Finding a crystal with a set density among crystals of three elements

Our task is to find, among 12 crystals of three elements, a crystal whose density is 5.985 g/cm³, within 0.200 g/cm³. Each candidate is calculated in turn with PBEsol, using the unnamed plane-wave code.

The following table gives the mean atomic mass of all candidates, known before the search begins.

```
candidate  structure  mean atomic mass (u)
LaCoO3          R-3c                    49
Si3Sn3N8        Imm2                    39
NbMoN2         P-6m2                    54
HfInN2        P4/nmm                    80
MoSiC2           R3m                    37
ZrSnO4          Pmma                    46
InPO4       I4_1/amd                    35
Pd6SiGe2       P-62m                    90
KDyTe2          R-3m                   114
LuIn3C3     P6_3/mmc                    79
In2SbAs        P-4m2                   107
Si4SnC5         P3m1                    29
```

To choose the next candidate, we use a trend seen in earlier results for crystals of three elements: where the mean atomic mass is higher, the density is mostly higher as well.

The first candidate is LaCoO3, and its density comes out as 7.560 g/cm³. Too high, then, and so the next candidate should have a lower mean atomic mass. We take InPO4 (35 u) and find 5.243 g/cm³. A linear estimate from the last two results points to a mean atomic mass of about 39 u. Of those left, Si3Sn3N8 is nearest at 39 u. It gives 6.119 g/cm³. The search is finished, since this crystal comes close enough to 5.985 g/cm³. It took three runs.